## Finding the strain along [010] under uniaxial stress that gives SiS2 (Ibam) a chosen volume per atom

The target is a volume per atom of 24.505 Å³ for SiS2 (Ibam), within 0.004 Å³, and the variable to adjust is the strain along [010] under uniaxial stress. Each run was a calculation with PBE+D3 in SIESTA. Because the available runs cover just -2.25, -1.5, -0.75 and 0 %, the question can only be answered to the resolution of these settings.

The search began with a run at 0 %, giving 24.539 Å³.
It is known that stretching a crystal usually gives it more volume. As the result up to this point was too high, this pointed towards -0.75 %, which gave 24.503 Å³.
Since this is within the tolerance, the search stopped at this point, having taken two runs.